At which biaxial strain in the (0001) plane does Al3B3SbP2N3 (P31m) have a density of 3.77 g/cm³? We accept a deviation of 0.01 g/cm³. The calculations use PBEsol in GPAW 26.7.0. You can run the calculation at -0.75, 0, +0.75 and +1.5 %, but at no other setting.

At 0 %, the first run gives 3.81 g/cm³.

So far the result is too high. We use a known fact here: stretching a crystal usually lowers its density. This points to +1.5 %, which gives 3.72 g/cm³.

A straight line through the last two points crosses the target near +0.67 %. The closest setting we can run is +0.75 %. It gives 3.77 g/cm³.

This is close enough to 3.77 g/cm³. We stop after three runs.

The next table shows every run described above, in order.

```
strain (%)  density (g/cm³)
0                      3.81
1.5                    3.72
0.75                   3.77
```